Screening films that contain nickel for a target work function

Which of these 8 films that contain nickel has a work function of 4.89 eV, within 0.05 eV? I calculated the work function one candidate at a time with LDA in SIESTA. The table lists the mean nearest-neighbour distance of each candidate, known from previous calculations.

| candidate | crystal structure | film | mean nearest-neighbour distance (Å) |
|---|---|---|---|
| InNiAg(100) | I4mm | 4.7 Å | 2.58 |
| Mg3Ni2O5(110) | – | 7 Å, Ni at the surface | 2.00 |
| Mg2Al5Ni7(110) | – | 14 Å, Mg at the surface | 2.42 |
| Fe2NiN3(110) | – | 9 Å, Ni at the surface | 1.76 |
| Hf3NiPd3Si2(001) | – | 11 Å, Ni at the surface | 2.47 |
| Ni3SiGe2(100) | – | 8 Å, Si at the surface | 2.30 |
| NiGe(100) | Pnma | 10.6 Å | 2.33 |
| FeNiPd(010) | Imm2 | 5.3 Å | 2.45 |

Earlier results for films that contain nickel show that those with a larger mean nearest-neighbour distance mostly have a smaller work function. That guides which candidate to try. Candidate 1 is FeNiPd(010), with a work function of 4.62 eV. The result is below the target, so the next candidate should have a smaller mean nearest-neighbour distance. NiGe(100) has 2.33 Å and comes out at 4.72 eV. That's too low, so next is a crystal with a smaller mean nearest-neighbour distance: Ni3SiGe2(100), at 2.30 Å. It gives 4.76 eV. Too low. Going to a smaller mean nearest-neighbour distance, I picked Mg3Ni2O5(110) (2.00 Å), which gives 5.77 eV. Nothing found after four runs. The goal was 4.89 eV, and the results point to a mean nearest-neighbour distance somewhere between 2.00 Å and 2.30 Å. No candidate left to try sits in that range. The nearest value came from Ni3SiGe2(100), with 4.76 eV.